Pressure needed for a given mean nearest-neighbour distance of Sc2O3 (R-3c)

For Sc2O3 (R-3c), the pressure is adjusted until the mean nearest-neighbour distance comes to 2.053 Å, within 0.001 Å. The mean nearest-neighbour distance is calculated with PBEsol in VASP. Runs are available only at 0, 2, 4 and 6 GPa.

The first setting is 0 GPa. It gives 2.060 Å. The last result was too high. The next setting was chosen on the side indicated by a known effect. That effect is that pressure usually brings the atoms closer together. With 4 GPa, the value is 2.046 Å. The last two runs, joined by a straight line, point to about 2.0 GPa. The next run is at 2 GPa, the nearest setting. It gives 2.053 Å. This is within the tolerance of the target, so the search stops.